## Searching crystals that contain palladium for a target Young's modulus

Among 12 crystals that contain palladium, we seek one whose Young's modulus is 207 GPa within 5 GPa, calculating candidates one by one with SevenNet-l3i5 in SevenNet.

The table below lists the formation energy of every candidate, taken from earlier calculations.

| candidate | formation energy (eV/atom) |
|---|---|
| ZrPd6Mo (Pmm2) | -0.40 |
| Co3Pd (Imm2) | 0.06 |
| Ni3Pd (P2_1/m) | 0.02 |
| MnFe3CoPd3 (Pmm2) | -0.06 |
| Ni2PdPtIr4Si8 (Cm) | -0.63 |
| In5Ni6Pd (Imm2) | -0.16 |
| Ag2PdSn (Pm) | -0.20 |
| NiCu2PdSn4 (P-3m1) | -0.21 |
| CoNi2Pd (P2/m) | 0.09 |
| AlGaCoPd (P4mm) | -0.60 |
| Cu6PdSn (P4/mmm) | -0.03 |
| Co4Pd (Cmcm) | 0.01 |

Among crystals that contain palladium, a higher formation energy mostly goes with a higher Young's modulus, according to earlier results. The search uses this trend to pick the next candidate.

Ni2PdPtIr4Si8 comes first and gives 106 GPa. With the result below the target, the search moves to a higher formation energy and takes MnFe3CoPd3 (-0.06 eV/atom), which gives 149 GPa. The value is too low, which points to a higher formation energy. The next candidate, CoNi2Pd at 0.09 eV/atom, gives 204 GPa. This crystal is the one sought, which ends the search after three runs.